## Searching among crystals that contain strontium for a chosen formation energy

The question here is which of 10 crystals that contain strontium has a formation energy of -2.55 eV/atom, within 0.08 eV/atom. The formation energy is calculated with PBE in CP2K 2026.2, one candidate at a time. Earlier calculations provide the mean nearest-neighbour distance of each candidate, and we list these values here.

| candidate | structure | mean nearest-neighbour distance (Å) |
|---|---|---|
| SrHfSe3 | cubic perovskite | 2.83 |
| Sr6SiGeO2 | Imm2 | 2.70 |
| SrCuSb | half-Heusler | 2.96 |
| SrMgMoPbO6 | I-4 | 2.10 |
| SrZrHfSnO6 | R3m | 2.14 |
| SrAu2As2 | P4/nmm | 2.79 |
| SrTiNbSnO6 | F-43m | 2.17 |
| SrCaSn2O6 | P4/mmm | 2.22 |
| Sr2Si2GeO8 | P4bm | 1.79 |
| Sr2TiIrO6 | P4/mcc | 2.11 |

For crystals that contain strontium, a larger mean nearest-neighbour distance mostly goes with a higher formation energy, as earlier results show. We use this to choose among the candidates.

The first candidate is SrAu2As2, and its formation energy comes out as -0.51 eV/atom. Being above the target, this points to a smaller mean nearest-neighbour distance, so we try Sr2Si2GeO8 at 1.79 Å. It yields -2.59 eV/atom. For Sr2Si2GeO8 we obtain -2.59 eV/atom, which meets the target. The search needed two runs.